Which of 10 crystals of space group C2 has a longitudinal speed of sound of 5.2 km/s, within 0.1 km/s? The longitudinal speed of sound is calculated with GFN1-xTB in tblite, one candidate at a time. Before the search, the volume per atom of each candidate is known from previous calculations, as listed below.

```
candidate     volume per atom (Å³)
Al5As2P3                     21.43
Al3Ga4As7                    22.97
SiGe4Sn                      22.41
Al2AsP                       21.46
AlGa3In6P10                  24.49
Al2Ga3InP6                   22.53
ZrTi5C2N2                    11.57
In2AsP                       27.27
In7As2P5                     26.96
Al2Ga2SbAsP2                 23.10
```

Earlier results for crystals of space group C2 show that those with a larger volume per atom mostly have a lower longitudinal speed of sound. This guides the choice of the next candidate.

The first candidate is Al2Ga3InP6, with a longitudinal speed of sound of 5.9 km/s. Above the target: the next choice is In7As2P5, with a larger volume per atom of 26.96 Å³, giving 4.3 km/s. The linear estimate from the last two results places the target near a volume per atom of 24.47 Å³. The closest candidate left is AlGa3In6P10 (24.49 Å³), which yields 5.2 km/s. The match is within the tolerance, so the search over crystals is complete.